Search over biaxial strain in its plane for a wanted film height in MoTeO6 (single layer)

For MoTeO6 (single layer), find the biaxial strain in its plane that gives a film height of 6.291 Å, within 0.010 Å. Method PBEsol, program VASP 6.6.1. Choice of setting is restricted to 0, +1.5, +3 and +4.5 %.

At +4.5 % the result is 6.145 Å. Value too low at the extreme setting of the first run. That leaves settings on one side only. Next: +3 %, giving 6.217 Å. A straight line through the last two runs reaches the target near +1.5 %. The nearest available setting is +1.5 %, which gives 6.293 Å. This lies within tolerance. No further runs are needed.

Below is every run from this text, in run order.

| strain (%) | height (Å) |
|---|---|
| 4.5 | 6.145 |
| 3 | 6.217 |
| 1.5 | 6.293 |